### Searching sheets that contain tin for a chosen ionisation energy

Candidate by candidate, r2SCAN calculations in VASP test 10 sheets that contain tin for an ionisation energy within 0.200 eV of 7.448 eV. All calculations start from crystal structures that PBE has already relaxed. Each candidate's band gap comes from earlier calculations and appears in the table below.

```
candidate   band gap (eV)
GeSnS4              1.254
CdSnBr6             2.384
TiSnS4              0.360
CdSnCl4             3.380
GeSnF8              4.729
ZrSnS4              0.594
TiSnTeSe2S          0.204
ZnSnBr6             2.365
SiSnF8              5.084
PtSnSe4             1.078
```

The search draws on a trend in earlier results for sheets that contain tin. Those with a larger band gap mostly show a higher ionisation energy.

1. GeSnF8 goes first, with an ionisation energy of 11.229 eV.
2. That is too high, so we pick a crystal with a smaller band gap: PtSnSe4, with 1.078 eV. It gives 5.821 eV.
3. A linear estimate places the target at a band gap of about 2.176 eV. The candidate nearest to that is ZnSnBr6, at 2.365 eV, and it gives 7.546 eV.

The result meets the target of 7.448 eV, so this crystal is the answer.